To find the strain along [001] under uniaxial stress at which HfO2 (P4_2/nmc) has a volume per atom of 10.87 Å³, within 0.02 Å³, a series of PET-OMAD-S calculations was run in UPET 0.3.1. Only the settings -2, -1, 0, +1 and +2 % were available for the runs.

The first run, at +2 %, gives 11.04 Å³. At this point the result is too high. It is known that stretching a crystal usually gives it more volume. This points the search toward +1 %, where the value is 10.95 Å³. A straight line through the last two runs reaches the target at about +0.1 %. The nearest available setting is 0 %, which gives 10.86 Å³. After three runs, the target is reached: 0 % gives 10.86 Å³, close enough to 10.87 Å³.